Calculations with M06-SX in VASP are used, one candidate at a time, to find which of 11 crystals that contain copper reaches a band gap of 3.6 eV, allowing 0.1 eV. The geometries are taken from an earlier relaxation carried out with r2SCAN. For each candidate, the table gives the mean atomic mass, which is known in advance.

| candidate | structure | mean atomic mass (u) |
|---|---|---|
| InCu3 | Cu3Au type | 76.4 |
| GaCuHg2Se3S | Cc | 100.4 |
| Cu5Ag3 | P2/m | 80.2 |
| Al3Cu2Rh | P4/mmm | 51.8 |
| CuAg2AsS4 | I-4 | 60.3 |
| Be2AlCuS4 | I-42m | 29.6 |
| CuAg2AsS4 | Ama2 | 60.3 |
| Be2GaCuS4 | I-42m | 34.9 |
| Al3CuP2Se2 | P-4m2 | 45.5 |
| GaCuHg2Se3S | P1 | 100.4 |
| Be2InCuS4 | I-42m | 40.6 |

For crystals that contain copper, earlier calculations indicate that where the mean atomic mass is higher, the band gap is mostly smaller. This trend steers the search.

The calculation for InCu3, the first candidate, yields a band gap of 0.0 eV. That is too low, so a crystal with a lower mean atomic mass is chosen next: Be2AlCuS4, whose mean atomic mass is 29.6 u. It gives 3.7 eV. This meets the target of 3.6 eV within the tolerance, so this crystal is the match, after two runs.